**Finding the pressure that gives K2ScTlBr6 (Fm-3m) a chosen minimum direct gap**

The question here is which pressure sets the minimum direct gap of K2ScTlBr6 (Fm-3m) to 2.4 eV, within 0.1 eV, and we answer it with r2SCAN calculations in VASP 6.6.1. We use crystal structures that were relaxed beforehand with PBEsol. Calculations are possible at 0, 2, 4 and 8 GPa and at no intermediate or further settings.

The search begins at 8 GPa, where the result is 2.0 eV.

A first result below the target at the outermost setting leaves only one direction open. The search therefore turns to 2 GPa and finds 2.7 eV.

A straight line through the last two runs reaches the target at about 4.6 GPa. The nearest available setting is 4 GPa, and it gives 2.4 eV.

This lies within the tolerance of the target, so the search ends.